Runs with PET-OMat-S+D3(BJ) in UPET are used to pin down the pressure at which the lattice parameter c of NaBiS2 (R-3m) equals 19.4456 Å, to within 0.0400 Å. For reference, the available settings are 0, 1.5, 3 and 4.5 GPa, and no others.

First run at 0 GPa: 19.9495 Å. 3 GPa was chosen next because pressure usually shortens the lattice parameters and the last value was too high. It comes out at 19.4204 Å. That is near enough to 19.4456 Å. Search finished after two runs.